Which of 9 crystals that contain zirconium has a volume per atom of 12.79 Å³, within 0.30 Å³? Candidates are calculated one by one, using SevenNet-0 in SevenNet. The mean atomic mass of each candidate is already known and is listed below.

| candidate | structure | mean atomic mass (u) |
|---|---|---|
| ZrSi4Ge5 | I-4m2 | 57 |
| ZrSi3O8 | Immm | 25 |
| Zr4AlInC2 | P-6m2 | 66 |
| Zr3HfS8 | I-42m | 59 |
| ZrTiSnPbO6 | Pmm2 | 56 |
| ZrHfZn2 | P4mm | 100 |
| Zr3Au | Pm-3n | 118 |
| ZrRu3C | Pm-3m | 81 |
| Ca2ZrRuO6 | C2/m | 37 |

Among crystals that contain zirconium, a higher mean atomic mass has generally gone with a larger volume per atom in earlier results, and the search is steered accordingly.

We began with Zr4AlInC2, which gives 18.11 Å³. Being too high, this points towards a lower mean atomic mass. The candidate Ca2ZrRuO6, with a mean atomic mass of 37 u, gives 12.70 Å³. This crystal fits the target, and the search stops here.